This section finds the thickness of a film with (11-20) faces that gives GaN (wurtzite) a band gap of 1.815 eV. The tolerance is 0.006 eV. PBEsol calculations in the unnamed plane-wave code are used. Only the settings 4.8, 8, 11.1 and 14.3 Å can be used.

We start at 11.1 Å. The result is 1.802 eV. Too low. A second run at 4.8 Å is needed to see the trend. It gives 1.311 eV.

The step increased the distance to the target. A run at 14.3 Å, in the other direction, gives 1.818 eV. That is close enough to 1.815 eV. No further runs are needed.